To establish the pressure at which the lattice parameter c of NbO2 (I4_1/a) equaled 5.9939 Å to within 0.0010 Å, a series of PBEsol calculations was run in the unnamed code. Only the settings 0, 1.5, 3 and 6 GPa were available for the calculations.

The search began at 1.5 GPa, which gave 5.9855 Å.

The result was too low, so the next setting was taken on the side indicated by the relation that pressure usually shortens the lattice parameters. 0 GPa was then calculated, giving 5.9934 Å.

This met the target of 5.9939 Å within the tolerance, completing the search after two runs.